At which pressure does the mean nearest-neighbour distance of NbWSi3Ge (Cm) reach 2.608 Å, within 0.002 Å? This is answered with PBEsol calculations in GPAW 26.7.0. The accessible settings are limited to 0, 2, 4 and 8 GPa, and no intermediate values can be run.

The search starts at 0 GPa, which gives 2.638 Å. It is known that pressure usually brings the atoms closer together. With the current value too high, the search moves to 4 GPa, and the run returns 2.622 Å. Using a straight line through the last two runs, the estimate is about 7.5 GPa. The nearest setting, 8 GPa, yields 2.607 Å. Here the result falls within the tolerance, which concludes the search.